Density among crystals of two elements

The question here is which of 11 crystals of two elements reaches a density of 1.99 g/cm³, give or take 0.30 g/cm³. We calculated the density one candidate at a time, using PBE in VASP. We already have the mean atomic mass for all candidates. It is given in the following table.

```
candidate   structure  mean atomic mass (u)
MgRe             P3m1                 105.3
Ta2O5            Pmmm                  63.1
Ba2B5          P6/mmm                  47.0
Zn3O         P6_3/mmc                  53.0
NbCu2        fluorite                  73.3
B5C2             P31m                  11.2
Al4N3              P1                  21.4
Li2Cl3          P-3m1                  24.0
CsRh3      Cu3Au type                 110.4
VI          CsCl type                  88.9
W3Se           I4/mmm                 157.6
```

For crystals of two elements, a higher mean atomic mass usually goes along with a higher density, based on earlier results. This helped us choose the next candidate.

First we calculated W3Se: 16.08 g/cm³.

Since this is too high, the next candidate should have a lower mean atomic mass. We chose B5C2 (11.2 u) and got 2.18 g/cm³.

This crystal fits the target of 1.99 g/cm³, and the search ends after two runs.